### B2AsN (P-4m2): setting the elastic constant C12 through the choice of biaxial strain in the (001) plane

I searched for the biaxial strain in the (001) plane that gives B2AsN (P-4m2) an elastic constant C12 of 46.47 GPa, accepting a deviation of 2.00 GPa. All runs used PBEsol with Quantum ESPRESSO. Calculations can only be run at the following settings: -2, -1, 0, +1 and +2 %.

At −2 %, the calculation gives 73.71 GPa. An extreme setting was used first, and the value it produced is too high. The remaining options are all on one side, so the next run is at −1 %, with the result 63.62 GPa. Linearly, the target would be reached at about +0.7 %. The nearest setting available is +1 %, and it yields 47.62 GPa. The search ends here, with 47.62 GPa at +1 %, after three runs.